Here, 11 crystals of space group I-4m2 are candidates, and the task is to find one whose maximum zone-centre phonon frequency without LO shift is 139 cm⁻¹, within 30 cm⁻¹. Maximum zone-centre phonon frequency without LO shift is calculated for each in turn with PBE in CP2K.

For the candidates, earlier calculations provide the mean nearest-neighbour distance listed here.

| candidate | mean nearest-neighbour distance (Å) |
|---|---|
| ZrHfSi2S8 | 2.216 |
| AlIn2Sb3 | 2.800 |
| Si5Ge2C3 | 2.034 |
| TiSnSe4 | 2.580 |
| GeSb2Se4 | 2.846 |
| Si2Ge | 2.400 |
| HfSi4C5 | 1.933 |
| Hg5Se3S2 | 2.654 |
| Si2Pb | 2.553 |
| Si2Sn | 2.516 |
| YTaSi2O8 | 1.731 |

In earlier results for crystals of space group I-4m2, crystals with a larger mean nearest-neighbour distance mostly show a lower maximum zone-centre phonon frequency without LO shift, and the candidates are chosen accordingly.

Si5Ge2C3 is the first candidate. Its maximum zone-centre phonon frequency without LO shift is 674 cm⁻¹.

Too high. Next comes AlIn2Sb3, whose mean nearest-neighbour distance is larger at 2.800 Å, and it gives 296 cm⁻¹.

Since the result is too high, GeSb2Se4 is chosen for its larger mean nearest-neighbour distance (2.846 Å). It gives 129 cm⁻¹.

With the target of 139 cm⁻¹ met within the tolerance, this crystal is the one that was looked for.